Looking for the biaxial strain in the (111) plane that gives Rb2AgSbCl6 (Fm-3m) a density of 3.472 g/cm³ (within 0.006 g/cm³). Using r2SCAN in VASP. We can compute at -2.4, -1.2, 0, +1.2 and +2.4 % and at no other settings.

Started at 0 %. Result: 3.410 g/cm³. So far the value is too low. We know that stretching a crystal usually lowers its density. That points to -1.2 %, which gives 3.441 g/cm³. By a straight line through the last two points, the target lies at about -2.4 %. The run at -2.4 %, the closest setting available, gives 3.474 g/cm³. The result is within the tolerance. The search is finished after three runs.

All runs so far, in the order they were made:

| strain (%) | density (g/cm³) |
|---|---|
| 0 | 3.410 |
| -1.2 | 3.441 |
| -2.4 | 3.474 |